I go through 11 crystals that contain yttrium one by one, calculating the formation energy with SevenNet-0 in SevenNet 0.13.0, until one is within 0.1000 eV/atom of -2.9551 eV/atom.

The volume per atom of every candidate is known from earlier calculations. I list them here.

```
candidate	structure	volume per atom (Å³)
Y4PClO4	C2/m	17.99
Y4NbBi2SbO14	C2/m	14.23
Y3AlO6	R3	13.06
YScInN3	I4mm	13.25
La2YAlO6	P2_1	15.24
YAuSn	P6_3mc	24.11
YNbO4	P2_1	12.50
Ce2YScO6	P3m1	14.08
YGa2	P6/mmm	21.17
Y2PdPtBi2	R3m	25.60
Y2MoGeS8	I-4m2	25.27
```

Among crystals that contain yttrium, a larger volume per atom has mostly gone with a higher formation energy in earlier results, so I let the volume per atom guide my choice.

1. I start with La2YAlO6: -3.4285 eV/atom.
2. That is below the target. I move to a larger volume per atom and take Y4PClO4 (17.99 Å³), which gives -2.9610 eV/atom.

This is the crystal I was looking for, and the search ends after two runs.